A search over strain along [110] under uniaxial stress for a given mean nearest-neighbour distance in GaAs (zinc blende)

To see at which strain along [110] under uniaxial stress GaAs (zinc blende) attains a mean nearest-neighbour distance of 2.4306 Å, within 0.0002 Å, we run a sequence of calculations with LDA in VASP. We should keep in mind that runs can only be made at the following settings: -2.4, -1.2, 0, +1.2 and +2.4 %.

The first run, at 0 %, gives 2.4297 Å. The value so far is too low. Since stretching a crystal usually moves its atoms apart, the next setting should lie on the side this indicates, and so we take +2.4 %, which gives 2.4311 Å. If we draw a straight line through the last two points, it meets the target near +1.5 %. We take +1.2 %, the closest setting we have, and obtain 2.4305 Å. This is within the tolerance, and the search is complete after three runs.